The target is a lattice parameter a of 6.0753 Å for Ti2MnOs (Heusler), with an accepted deviation of 0.0030 Å. The required pressure is found from a series of PBE calculations in the unnamed code. Runs are restricted to the settings 0, 1.5, 3, 4.5 and 6 GPa.

At 0 GPa, a value of 6.0911 Å is obtained in the first run. Because pressure usually shortens the lattice parameters and the current value is too high, 3 GPa is chosen for the next run. It yields 6.0625 Å. A straight line through the last two runs reaches the target at about 1.7 GPa. The nearest available setting, 1.5 GPa, is used next and gives 6.0766 Å. This is within the tolerance around the target of 6.0753 Å, and the search is ended after three runs.

The runs are summarized in the following table in chronological order.

\begin{tabular}{lr}
\hline
pressure (GPa) & a (Å) \\
\hline
0 & 6.0911 \\
3 & 6.0625 \\
1.5 & 6.0766 \\
\hline
\end{tabular}